# Which of the sheets that contain sulfur has the electron affinity we want

Let's search 11 sheets that contain sulfur for one whose electron affinity comes to 5.24 eV, within 0.06 eV, calculating one candidate at a time with PBEsol in GPAW. Before any of these calculations, the crystal structures had been relaxed with r2SCAN+D3(BJ), which is another method. So we start from what earlier calculations give for the band gap of each candidate:

```
candidate,form,band gap (eV)
HfS3,single layer,0.99
HfS2,3 layers,1.06
Hf3SeS5,single layer,1.08
TiSn2S6,2 layers,0.48
HfSeS,3 layers,0.54
InS,single layer,1.78
Pt2SnSe4S2,2 layers,1.26
HfTiS4,2 layers,0.31
WMoSe3S,2 layers,1.14
MoS2,single layer,1.66
Hf2SnS6,single layer,1.04
```

Because earlier results for sheets that contain sulfur show a larger band gap mostly paired with a smaller electron affinity, the band gap guides which candidate to try.

First up is TiSn2S6, at 5.94 eV. The result exceeds the target, and the search turns to a larger band gap. The choice is HfS3, at 0.99 eV, which yields 4.92 eV. This undershoots. The search turns to HfSeS, whose band gap is smaller at 0.54 eV. The result is 5.23 eV. Here we have it: this crystal is the one we wanted.